Among 16 crystals that contain sulfur, the aim was to find one with a density of 5.9 g/cm³, within 0.2 g/cm³. Each candidate was calculated separately with PBE in VASP 6.6.1. The table below gives the mean atomic mass of every candidate, which was known before the search.

| candidate | structure | mean atomic mass (u) |
|---|---|---|
| ZrGa2S2 | P6/mmm | 59 |
| CdS | P2_1 | 72 |
| PtS | NiAs type | 114 |
| Hf3SnS4 | P-43m | 98 |
| SrLi2GaS4 | I-42m | 37 |
| Na2S3 | R-3m | 28 |
| Zr3S2 | C2/m | 68 |
| MgSeS4 | F-43m | 39 |
| Ti2SeS | R-3m | 52 |
| BeCd3S4 | P-4m2 | 59 |
| Be6S | I4/mmm | 12 |
| ScSiS4 | F-43m | 34 |
| Ge2S | R3m | 59 |
| Be3CdS2 | P4/mmm | 34 |
| Sc4SiS2 | Cmmm | 39 |
| ScAsS | P-6m2 | 51 |

Earlier results for crystals that contain sulfur showed that those with a higher mean atomic mass mostly had a higher density, and this was used to guide the choice of candidates.

I started with ScAsS, which gave 4.5 g/cm³. To bring the value up, a candidate with a higher mean atomic mass was needed. The choice was Zr3S2, at 68 u, and its result was 5.8 g/cm³. Zr3S2 met the target with 5.8 g/cm³, after two runs.